**Finding the strain along [1-100] under uniaxial stress at which Si2Ge3Sn (P3m1) reaches a target volume per atom**

For Si2Ge3Sn (P3m1), the strain along [1-100] under uniaxial stress is sought at which the volume per atom comes to 23.58 Å³, with a tolerance of 0.01 Å³. Each run is a PBEsol calculation in VASP 6.6.1. Calculations are available only at -1.5, -1, -0.5 and 0 %.

A first calculation at -1 % yields 23.51 Å³. It is known that stretching a crystal usually gives it more volume. Given a result that is too low, the search continued with 0 %, which gave 23.65 Å³.

From a linear estimate through the last two points, the target lies at about -0.50 %. The next run therefore uses -0.5 % and gives 23.58 Å³. The result is close enough to 23.58 Å³ to lie within the tolerance, so the search stops here.